Which of 13 films with (100) faces has an ionisation energy of 6.056 eV, within 0.200 eV? This is answered by calculating the ionisation energy of one candidate at a time, with r2SCAN in VASP 6.6.1. Structural relaxation was done beforehand with PBEsol, and the values here were calculated on those structures.

Earlier calculations give the band gap for every candidate, as shown in the following table.

| candidate | crystal structure | film | band gap (eV) |
|---|---|---|---|
| CsHF2(100) | I4/mcm | 6.1 Å | 7.32 |
| Al3AsP2(100) | – | 8 Å, As at the surface | 1.62 |
| BaSrTiO4(100) | I4mm | 9.8 Å | 2.07 |
| SrZnNF(100) | P4/nmm | 5.5 Å | 0.99 |
| Hf3S2O4(100) | – | 8 Å, S at the surface | 1.93 |
| Mg10Zn3Sn2O15(100) | – | 13 Å, Sn at the surface | 1.09 |
| SnO2(100) | rutile | 11.9 Å | 2.07 |
| InAgSe2(100) | P4/nmm | 7.9 Å | 0.18 |
| Rb2CdCl4(100) | I4/mmm | 7.8 Å | 3.84 |
| ZrSiO4(100) | I-4m2 | 3.7 Å | 4.34 |
| Al2GaAs3(100) | I-4m2 | 4.0 Å | 2.08 |
| GeO2(100) | P4_12_12 | 9.9 Å | 3.86 |
| BaHCl(100) | – | 9 Å, Ba at the surface | 4.09 |

Within films with (100) faces, previous results show a link between the two properties: a larger band gap mostly means a higher ionisation energy. The next candidate is chosen with this in mind.

The search starts with InAgSe2(100), whose ionisation energy turns out to be 4.839 eV. To bring the result up, the search picks a crystal with a larger band gap: Al3AsP2(100) (1.62 eV). It gives 5.936 eV. With this result the search is complete. It took two runs in total.